Search for a target minimum optical phonon frequency among crystals that contain germanium

This search aims to identify, among 13 crystals that contain germanium, one whose minimum optical phonon frequency equals 135.4 cm⁻¹ within 6.0 cm⁻¹. The minimum optical phonon frequency of each candidate is computed individually with r2SCAN in the unnamed code. The candidates are listed below together with their mean atomic mass, which is known in advance.

| candidate | structure | mean atomic mass (u) |
|---|---|---|
| TiCo2Ge | Heusler | 59.59 |
| Si3Ge5 | R3m | 55.93 |
| Al2Ga2GeO8 | C2/m | 30.31 |
| Ge9Sn4C3 | P3m1 | 72.78 |
| NbGeO4 | Cmmm | 38.26 |
| TiGeO4 | I4_1/a | 30.75 |
| SiGe4Sn | P3m1 | 72.89 |
| Hf4PdPt3Ge4 | P-43m | 141.34 |
| ZnCuAgGeS4 | I-4 | 54.71 |
| Si5Ge6Pb | C2 | 65.28 |
| SiGeO4 | Cmmm | 27.45 |
| GePb2C | P3m1 | 124.76 |
| GeSnC4 | P3m1 | 39.90 |

In earlier results for crystals that contain germanium, the mean atomic masses and minimum optical phonon frequencies mostly move in opposite directions: a higher mean atomic mass goes with a lower minimum optical phonon frequency. The search draws on this.

1. The first crystal taken up is GePb2C, and its minimum optical phonon frequency is found to be 32.6 cm⁻¹.
2. This is below the target, so a crystal with a lower mean atomic mass is taken next. The choice is Si5Ge6Pb, whose mean atomic mass is 65.28 u, and it gives 65.2 cm⁻¹.
3. To bring the result up, a candidate with a lower mean atomic mass is needed. The next calculation is for SiGeO4, with a mean atomic mass of 27.45 u, and gives 194.7 cm⁻¹.
4. On a linear estimate from the last two results, the target corresponds to a mean atomic mass of about 44.77 u. The nearest remaining candidate is GeSnC4, with 39.90 u. It gives 89.3 cm⁻¹.
5. Joining the last two results by a straight line places the target near a mean atomic mass of 34.45 u. Among the candidates left, TiGeO4 (30.75 u) is the closest, and its calculation yields 137.8 cm⁻¹.

With this result inside the tolerance, the search identifies this crystal as the one sought.